Finding the pressure that gives TaS2 (R3m) a chosen lattice parameter a

The aim is to find the pressure at which TaS2 (R3m) has a lattice parameter a of 3.301 Å, to within 0.002 Å. Each trial setting is calculated with rev-vdW-DF2 using VASP 6.6.1. Runs are available at 0, 0.5, 1 and 2 GPa and at no other settings.

At 0 GPa, the starting point, the calculation yields 3.317 Å. The value obtained so far is too high. Since pressure usually shortens the lattice parameters, the next run uses 1 GPa, which gives 3.307 Å.

The linear estimate from the last two runs is about 1.60 GPa. The nearest setting we can use is 2 GPa, and it gives 3.297 Å. We therefore have to stop without a setting that meets the target. The results for 1 GPa and 2 GPa bracket the target of 3.301 Å, but both miss the tolerance. 2 GPa comes closest, giving 3.297 Å. A straight line between the two results crosses the target at about 1.60 GPa.